Screening crystals that contain niobium for a target maximum atomic spin moment

We searched among 8 crystals that contain niobium for one with a maximum atomic spin moment of 1.18 μB, within 0.04 μB, calculating the maximum atomic spin moment with PBE in CP2K 2026.2 for one candidate at a time. Prior to these calculations, the crystal structures were relaxed with PBE+D3(BJ).

The candidates and their density of states near the Fermi level, taken from earlier calculations, are summarised in the following table.

```
candidate         DOS within 0.2 eV of the Fermi level (states/eV per atom)
NbVSnS6 (Cm)                                                          0.389
NbVS4 (P-6m2)                                                         0.931
NbVAs2Br2 (Cm)                                                        0.664
NbFeS4 (P-6m2)                                                        0.920
NbCrS4 (Cm)                                                           0.428
NbReS4 (P-6m2)                                                        0.706
NbFeS4 (P3m1)                                                         1.109
NbVSe2S2 (P-6m2)                                                      0.701
```

Since earlier results for crystals that contain niobium show that a smaller maximum atomic spin moment is mostly found where the density of states near the Fermi level is higher, the search was directed accordingly.

The search started with NbVSe2S2, whose maximum atomic spin moment comes out as 0.96 μB.

As the value lies below the target, the search continued with NbVAs2Br2, which has a lower density of states near the Fermi level of 0.664 states/eV per atom and gives 1.12 μB.

The value falls short of the target, and we therefore selected NbCrS4, whose density of states near the Fermi level of 0.428 states/eV per atom is lower. Its calculation gives 0.68 μB.

Unexpectedly in light of the rule of thumb, NbCrS4 brings the value further from the target, implying that more than the density of states near the Fermi level is involved. We then continued the search. As the value lies below the target, the search continued with NbVSnS6, which has a lower density of states near the Fermi level of 0.389 states/eV per atom and gives 1.19 μB.

Its value matches the target of 1.18 μB within the tolerance, so this is the crystal that was sought.